I search for the biaxial strain in the (111) plane at which the volume per atom of GaAl3As4 (P-43m) comes to 24.241 Å³, accepting a deviation of 0.080 Å³. Each run is a PBE calculation in GPAW. Only the following settings can be computed: 0, +1.5, +3 and +4.5 %.

My first calculation is at 0 %, and the result is 23.683 Å³.

+3 % is the next setting I try, because the value is too low and stretching a crystal usually gives it more volume. It yields 24.781 Å³.

I draw a straight line through the last two results. It meets the target near +1.5 %, so I run at +1.5 %, the closest setting, and get 24.226 Å³.

That is close enough to the target of 24.241 Å³, and I stop.